The search concerns Pd6GeBi (R-3m) and asks which biaxial strain in the (0001) plane brings its volume per atom to 16.369 Å³, within 0.040 Å³. The answer is obtained from PBE calculations in VASP. Calculations are available only at -1.5, 0, +1.5 and +3 %.

The first run, at +1.5 %, gives 16.913 Å³. Because stretching a crystal usually gives it more volume, a value that is too high points to 0 % as the next setting. This run gives 16.623 Å³. A straight line through the two most recent results suggests the target near −1.3 %. The closest available setting is at −1.5 %, and there the value is 16.385 Å³. The value is thus close enough to the target of 16.369 Å³, and the search concludes.